The aim was to find, among 12 crystals of three elements, a crystal whose minimum direct gap is 3.440 eV to within 0.100 eV. Each candidate was calculated separately using HSE03 in VASP. The geometries used here come from an earlier relaxation with PBEsol.

For guidance, the table gives the known mean atomic mass of every candidate.

\begin{tabular}{lr}
\hline
candidate & mean atomic mass (u) \\
\hline
MgGeN2 (Pna2\_1) & 31 \\
AgBiSe2 (R-3m) & 119 \\
Cu2AuI3 (P3m1) & 117 \\
In4Sb3P (P-4m2) & 107 \\
AlBAs2 (R3m) & 47 \\
LiNbO3 (R-3c) & 30 \\
Cr2WSi6 (C222) & 51 \\
CuScO2 (R-3m) & 35 \\
Sr2TiO4 (I4/mmm) & 41 \\
GaInN2 (P3m1) & 53 \\
GaAlN2 (P-4m2) & 31 \\
HfGeO4 (P4/nbm) & 53 \\
\hline
\end{tabular}

For crystals of three elements, previous results indicate that the mean atomic mass and the minimum direct gap tend to move in opposite directions: where the mean atomic mass is higher, the minimum direct gap is mostly smaller. This informs the order of candidates. The calculation for LiNbO3, the first candidate, gives 3.606 eV. That is too high, so the next candidate should have a higher mean atomic mass: MgGeN2, at 31 u. It gave 3.879 eV. The rule of thumb failed for MgGeN2, whose result lies further from the target. Clearly the mean atomic mass is not the only influence. Since the result is above the target, I chose a crystal with a higher mean atomic mass, namely Sr2TiO4 (41 u), which gave 3.354 eV. The result agrees with 3.440 eV, which identifies this crystal as the one sought.